## Setting the lattice parameter c of Hf2Pb2N3F3 (Pmmm): a search over pressure

Hf2Pb2N3F3 (Pmmm): the pressure is sought at which the lattice parameter c equals 8.407 Å within 0.010 Å. Runs use PET-OMat-S in UPET. The available settings are limited to 0, 4, 8, 12 and 16 GPa.

Run 1 at 0 GPa yields 8.675 Å.
The value is too high. Since pressure usually shortens the lattice parameters, the next setting is 8 GPa, which gives 8.516 Å.
By a linear estimate the target lies at about 13.5 GPa. The next run is at the nearest available setting, 12 GPa: 8.458 Å.
From a straight line through the two latest results, the target is expected near 15.5 GPa. At 16 GPa, the nearest setting available, the result is 8.409 Å.
This meets the target of 8.407 Å within tolerance, so no further runs are needed.